This section describes a search for the share of F replaced by Cl that brings the shear modulus of NaF (rock salt) to 16.08 GPa, within a tolerance of 0.70 GPa. All runs used PBE in GPAW 26.7.0. Runs could be performed only at 0, 25, 50, 75 and 100 %.

The search begins at 0 %, with a result of 29.41 GPa.

Because the first run was made at an extreme setting and its value came out too high, the search can move in one direction only. With 25 %, the result is 22.29 GPa.

Fitting a straight line to the last two points gives an estimate of about 47 %. The next run is at the nearest available setting, 50 %, and gives 18.46 GPa.

The linear estimate based on the last two runs is about 66 %. At 75 %, the nearest setting available, the result is 15.91 GPa.

This is within the tolerance, so the search is complete.